Finding the pressure that gives CoSi2 (fluorite) a target mean nearest-neighbour distance

Target: a mean nearest-neighbour distance of 2.2929 Å for CoSi2 (fluorite), within 0.0010 Å. The setting varied is pressure, and each run is carried out with PBEsol in the unnamed plane-wave code. Calculations can be carried out only at 0, 2, 4 and 8 GPa, so any answer is restricted to these settings.

We start at 0 GPa, which gives 2.3003 Å. At this point the result is too high. It is known that pressure usually brings the atoms closer together, so the search moves to 2 GPa, obtaining 2.2926 Å. The result is close enough to 2.2929 Å, and the search stops here after two runs. By interpolation, the setting giving exactly 2.2929 Å is about 1.92 GPa.